For PbSe (rock salt) we search for the pressure that gives a shortest interatomic distance of 2.567 Å within 0.030 Å. Each run is a PBE calculation in the unnamed plane-wave code. The setup allows runs at -2, -1, 0, 1.8, 3, 4.2, 7, 18, 22.5, 45, 50, 75 and 100 GPa and at nothing in between.

We start at 0 GPa and get 3.109 Å. The value so far is too high. Since pressure usually brings the atoms closer together, the next setting to try is 4.2 GPa, which gives 3.031 Å. Fitting a straight line to the last two runs gives an estimate of about 29.2 GPa. We take 22.5 GPa, as close as we can get, and obtain 2.842 Å. A straight line through the last two runs reaches the target at about 49.1 GPa. The nearest setting we can use is 50 GPa, and it gives 2.697 Å. A linear estimate from the last two runs points to about 74.7 GPa. We run at the closest available setting, 75 GPa, and get 2.614 Å. From the last two runs, a straight line predicts the target at roughly 89.2 GPa. The nearest setting on offer is 100 GPa. It yields 2.551 Å. The result lies within the tolerance, and we stop the search at this point.